Which share of Cd replaced by Mg gives CdO (rock salt) the wanted Young's modulus

This search finds the share of Cd replaced by Mg that gives CdO (rock salt) a Young's modulus of 134 GPa, within 9 GPa. Each run is a PET-OMAD-S calculation in UPET. No setting other than 0, 50, 75 and 100 % can be run.

The search starts at 100 %, which gives 302 GPa. An extreme setting was tried first and returned a value above the target. The search continues on the one side left, with 75 %, which gives 223 GPa. A straight line through the two latest results meets the target near 47 %, so the next run uses 50 % and gives 182 GPa. By a linear estimate the target lies at about 21 %. The run at 0 %, the nearest setting, gives 131 GPa. That result meets the target of 134 GPa within the tolerance. The search stops after four runs.

The complete list of runs, in the sequence they were carried out, is given here.

| share replaced (%) | Young's modulus (GPa) |
|---|---|
| 100 | 302 |
| 75 | 223 |
| 50 | 182 |
| 0 | 131 |